Question: at which biaxial strain in the (0001) plane does the density of Al2O3 (R-3c) reach 3.866 g/cm³, within 0.009 g/cm³? Answered by calculations with PBEsol in Quantum ESPRESSO 7.5. Given: calculations can be carried out at 0, +0.8, +1.6 and +2.4 % and at no intermediate or further setting.

The first run is at 0 % and gives 3.941 g/cm³.

Result so far: too high. Known relation: stretching a crystal usually lowers its density. Next setting accordingly: +1.6 %. Value: 3.848 g/cm³.

The results at 0 % and +1.6 % lie on either side of the target. At +0.8 %, between the two: 3.894 g/cm³.

No setting meets the target. The neighbouring settings +0.8 % and +1.6 % give results on either side of 3.866 g/cm³, but neither lies within the tolerance. The closer is +1.6 %, with 3.848 g/cm³. Linear interpolation between the two results reaches the target at about +1.29 %.